Screening of crystals that contain lanthanum for a target maximum zone-centre phonon frequency without LO shift

It was to be determined which of 15 crystals that contain lanthanum has a maximum zone-centre phonon frequency without LO shift of 118 cm⁻¹ within 20 cm⁻¹. Candidates were calculated one after the other using the unnamed code at the r2SCAN level.

From earlier calculations, the following values of volume per atom are available for the candidates.

```
candidate   structure  volume per atom (Å³)
LaNbO4           C2/m                  16.8
LaScO3           Pnma                  13.3
LaLuS3           Pnma                  24.4
LaScIn2O6       P-6m2                  14.7
LaGaO3           R-3c                  11.8
La2MgGeO6         R-3                  11.7
La2Al2InSb       Imm2                  27.2
La2InFeO6         R-3                  13.1
LaSO             Cmce                  19.6
LaScGe         I4/mmm                  25.9
LaIn2BiO6         R32                  14.0
La5Pb3       P6_3/mcm                  35.5
LaScSe3          Pnma                  26.0
Cs2LiLaI6       Fm-3m                  45.9
LaIn        CsCl type                  31.0
```

For crystals that contain lanthanum, it was found earlier that the maximum zone-centre phonon frequency without LO shift is mostly lower where the volume per atom is larger. This trend is used in selecting candidates. The first candidate was LaLuS3, for which a maximum zone-centre phonon frequency without LO shift of 350 cm⁻¹ was obtained. A result above the target was obtained, so La5Pb3 was selected, having a larger volume per atom of 35.5 Å³. The calculation gave 122 cm⁻¹. The target of 118 cm⁻¹ is thus met within the tolerance, and the search is concluded after two runs.